Tuning the in-plane stress of VSnSe2S2 (P3m1) by biaxial strain in the (0001) plane

At which biaxial strain in the (0001) plane does the in-plane stress of VSnSe2S2 (P3m1) come to -2.52 GPa, to within 0.20 GPa? Calculations with r2SCAN+D3(BJ) in VASP are used to find out. Runs are limited to -1.6, -0.8, +0.8 and +1.6 %.

The search starts at +1.6 %, with a result of 1.96 GPa. Given that the present value is too high and that more stretching needs more tensile stress, the appropriate next setting is +0.8 %. It gives 1.05 GPa.

A straight line through the last two points meets the target at about -2.34 %, so the next run is at -1.6 %, the nearest available setting. It gives -2.44 GPa. The deviation from the target is within the tolerance, which ends the search.